We are given 13 crystals that contain sulfur. We look for one whose minimum direct gap equals 6.157 eV to within 0.100 eV. Each candidate is calculated separately with PBE0@PBE in GPAW 26.7.0. Before these calculations, all structures had been relaxed with PBEsol. We already have the mean atomic mass for each crystal. It is shown in the table.

| candidate | mean atomic mass (u) |
|---|---|
| Pb4TeS3 (Cm) | 132 |
| Li2S (antifluorite) | 15 |
| In2S3 (P6_1) | 65 |
| AlGa2InS6 (Cm) | 47 |
| MgAl2Se2S2 (C2) | 43 |
| Cd6TeSe2S3 (Cm) | 88 |
| Zn3TeSeS (P3m1) | 72 |
| Zn2TeS (R3m) | 73 |
| MgZnCd2S4 (P222_1) | 55 |
| Rb2S (antifluorite) | 68 |
| InTlS2 (P6_3/mmc) | 96 |
| Li5AgSO2 (P4/mmm) | 23 |
| CdHgS2 (P-4m2) | 94 |

Among crystals that contain sulfur, a higher mean atomic mass mostly goes with a smaller minimum direct gap. This is known from earlier results. It helps us choose the next candidate. First we take In2S3. Its minimum direct gap is 3.373 eV. The last result lies below the target. We pick Li2S, since its mean atomic mass of 15 u is lower. Its result is 6.092 eV. That is close enough to 6.157 eV. This crystal is our answer.